Which biaxial strain in the (010) plane gives TiAlCoIr (Pmmm) the wanted strain normal to the plane

At which biaxial strain in the (010) plane does the strain normal to the plane of TiAlCoIr (Pmmm) reach -1.710 %, within 0.200 %? We answer this with SevenNet-l3i5 calculations in SevenNet. Only the settings -2, -1, +1 and +2 % are available for runs.

The search begins at -2 %, with a result of 2.228 %. Because a crystal that is stretched in a plane usually gets thinner across it, a result that is too high points to -1 % as the next setting. That run gives 1.108 %. Continuing in the same direction, we run at +2 %, which returns -2.186 %. The results at -1 % and +2 % lie on either side of the target. A run at +1 %, between them, yields -1.098 %. Both neighbouring settings, +1 % and +2 %, miss the tolerance, although their results lie on either side of the target of -1.710 %. Of the two, +2 % is closer, with -2.186 %. A linear estimate puts the target at about +1.6 %.